I look for a density of 6.2 g/cm³, within 0.1 g/cm³, among 8 crystals that contain beryllium. The calculations are done with PBE in the unnamed plane-wave code, one crystal at a time.

The table below lists the mean atomic mass of each candidate, which is already known.

```
candidate  structure  mean atomic mass (u)
BeSn2C2        P-3m1                 54.09
BeGa3         P4/mmm                 54.55
K3Be           P-6m2                 31.58
BeTe2           P3m1                 88.07
Be2SO3        P6/mmm                 16.35
NbBe3As        Pm-3m                 38.97
HfBeP2        P6/mmm                 62.36
ZnBeTeO        P-6m2                 54.50
```

I rely on a pattern seen earlier for crystals that contain beryllium: those with a higher mean atomic mass mostly show a higher density. Starting with BeGa3, I get 5.7 g/cm³. That is too low, so I turn to a crystal with a higher mean atomic mass: HfBeP2, at 62.36 u. It gives 6.3 g/cm³. That meets the target 6.2 g/cm³ within the tolerance, so the search ends with this crystal.